## Biaxial strain in the (0001) plane and the minimum direct gap of CdPSe3 (R-3)

For CdPSe3 (R-3), the biaxial strain in the (0001) plane is sought that gives a minimum direct gap of 2.073 eV to within 0.020 eV. Each setting is evaluated with r2SCAN+D4 in VASP 6.6.1. The calculations start from structures previously relaxed with r2SCAN+D3(BJ). Runs can be carried out at -2, -1, 0, +1 and +2 %, and at no other settings.

At -2 %, the initial calculation yields 2.154 eV. Because the opening run at the extreme end of the range already produced a value above the target, the search could move in one direction only. At -1 % the result was 2.068 eV. In total two runs were needed, as this result falls within the tolerance. By interpolation between the runs, the value of exactly 2.073 eV corresponds to about -1.06 %.